## Adjusting pressure to reach a target lattice parameter c in AlInAsP (Pmm2)

At which pressure does AlInAsP (Pmm2) have a lattice parameter c of 5.764 Å, to within 0.002 Å? Calculations with PBE+D3(BJ) in Quantum ESPRESSO are used to answer this. We can run the calculations at 0, 0.5, 1 and 1.5 GPa, and at no other settings.

At 1.5 GPa, the first result is 5.737 Å.

So far the result is too low. It is known that pressure usually shortens the lattice parameters. Following this, the search moves to 0.5 GPa and obtains 5.764 Å.

With this result inside the tolerance, no further runs are needed.